## Which of the crystals that contain lithium meets a band gap target

Aim: among 14 crystals that contain lithium, find one with a band gap of 2.97 eV, within 0.10 eV. Candidates are calculated one by one with HSE06@PBE in GPAW. The structures used here were first relaxed with PBEsol.

Candidates with their known mean atomic mass:

```
candidate              mean atomic mass (u)
SrLi2TaNbO7 (P4/mmm)                   40.6
LiBeSb (P4/nmm)                        45.9
Li2NbAgS4 (P-42m)                      42.9
LiMg2Ag3C4O12 (P1)                     28.1
Na3LiO2 (Pn-3m)                        18.0
LiHC2O2 (P-1)                          10.7
LiNbO3 (R3)                            29.6
LiAsO3 (R-3c)                          26.0
LiBiO2 (I4_1/amd)                      62.0
LiInSe2 (Pna2_1)                       69.9
Li3AgPCl (R3m)                         32.5
LiAsSe2 (Cc)                           60.0
BaLiBi (P6_3/mmc)                     117.8
LiZnSb (half-Heusler)                  64.7
```

Among crystals that contain lithium, those with a higher mean atomic mass have mostly had a smaller band gap in earlier results. The choice follows this trend.

Starting with LiAsO3, the band gap comes out as 4.25 eV.

A higher mean atomic mass should lower the result. Candidate LiBeSb (45.9 u) gives 1.09 eV.

Linear estimate from the last two results: mean atomic mass about 34.1 u. Closest remaining candidate Li3AgPCl (32.5 u) gives 2.93 eV.

That matches the target within tolerance. The search ends with this crystal.